### A target change in volume per atom among cadmium-doped crystals

We search 14 cadmium-doped crystals for a change in volume per atom of -0.593 %, within 0.100 %. Candidates are calculated one by one with r2SCAN in the unnamed code. The table below shows the distance to the site's neighbours of each candidate, as found in earlier calculations.

\begin{tabular}{lrrr}
\hline
candidate & crystal structure & defect & mean distance to neighbours (Å) \\
\hline
Mg2GeO4 & spinel & Cd-doped, cell of 56 atoms & 2.225 \\
Sc3In2N5 & C2/m & Cd-doped, cell of 30 atoms & 2.375 \\
AlGa2P3 & P3m1 & Cd-doped, cell of 36 atoms & 2.511 \\
LuAl7Au3 & R-3c & Cd-doped, cell of 44 atoms & 2.682 \\
ZrTiInN & P-6m2 & Cd-doped, cell of 32 atoms & 3.086 \\
Ga4SbAs2N & Pmm2 & Cd-doped, cell of 32 atoms & 2.435 \\
GaFe3 & Cu3Au type & Cd-doped, cell of 32 atoms & 2.644 \\
Lu3GaO6 & R-3 & Cd-doped, cell of 40 atoms & 2.198 \\
LaYAl2O6 & R32 & Cd-doped, cell of 40 atoms & 2.149 \\
Bi & R-3m & Cd-doped, cell of 32 atoms & 3.378 \\
GaPt5P & P4/mmm & Cd-doped, cell of 28 atoms & 2.843 \\
Ti2InC & P6\_3/mmc & Cd-doped, cell of 32 atoms & 3.080 \\
Al3Ru2 & I4/mmm & Cd-doped, cell of 45 atoms & 2.819 \\
GaCuSe2 & I-42d & Cd-doped, cell of 40 atoms & 2.634 \\
\hline
\end{tabular}

Earlier results on cadmium-doped crystals show distance to the site's neighbours and change in volume per atom moving in opposite directions in most cases. So a larger distance to the site's neighbours points to a smaller change in volume per atom.

We start with Cd-doped ZrTiInN, which gives -0.020 %. We need to come down, so we choose Cd-doped Bi, whose distance to the site's neighbours is larger, at 3.378 Å. This gives -0.553 %. This is the crystal we looked for.